This search looks for the biaxial strain in the (0001) plane that gives Ga2O3 (R-3c) an effective hole mass of 1.24 mₑ, within 0.02 mₑ. All runs use optB88-vdW in CP2K. Before these calculations, the geometries were relaxed with PBEsol. The choice is limited to -3, -1.5, 0, +1.5 and +3 %. Runs at other settings are not possible.

First setting 0 %. The value comes out as 1.40 mₑ. The value lies above the target. A second run at -1.5 % should show the direction. It gives 1.29 mₑ.

The last step went the right way but not far enough. The next run is at -3 %. It gives 1.24 mₑ. The value is within the tolerance. The target was 1.24 mₑ. Runs made: three runs.